## Searching films with (010) faces for a given electron affinity

Which of 12 films with (010) faces has an electron affinity of 3.865 eV, within 0.070 eV? The electron affinity is calculated with HSE06@PBE in GPAW, one candidate at a time. Before these calculations, the structures had been relaxed with PBE. Earlier calculations give the band gap of each candidate, as listed in the table below.

| candidate | crystal structure | film | band gap (eV) |
|---|---|---|---|
| As2Te2S(010) | C2/m | 7.7 Å | 1.3 |
| Al2GaInP4(010) | Cm | 6.0 Å | 1.3 |
| AlGa3InAs5(010) | Cm | 4.1 Å | 2.3 |
| ZnCd2Se2S(010) | Cm | 4.2 Å | 3.0 |
| AlGaSe3(010) | Cc | 13.7 Å | 2.3 |
| AlBN2(010) | Cm | 5.3 Å | 3.1 |
| Al2GaIn2P5(010) | Cm | 6.0 Å | 1.3 |
| Ga6As5P(010) | Cm | 18.2 Å | 1.5 |
| SiGeN2O(010) | Cc | 11.4 Å | 3.7 |
| AlGaInAs3(010) | Cm | 4.2 Å | 2.5 |
| CaF2(010) | Pnma | 7.3 Å | 8.7 |
| TlAgSe(010) | Pnma | 7.0 Å | 1.7 |

For films with (010) faces, earlier results show that band gap and electron affinity mostly move in opposite directions: a larger band gap usually means a smaller electron affinity. The choice follows from this.

Our first choice is AlBN2(010), and its electron affinity is 2.763 eV. Too low. A smaller band gap should help, so the next candidate is As2Te2S(010), with a band gap of 1.3 eV. It gives 4.119 eV. A linear estimate based on the last two results points to a band gap of about 1.6 eV. We take TlAgSe(010), whose band gap of 1.7 eV is closest among those left, and get 3.559 eV. To bring the value up, we pick a crystal whose band gap is smaller: Ga6As5P(010), at 1.5 eV. The result is 3.818 eV. No further crystals need to be checked, since this one is within the tolerance of the target.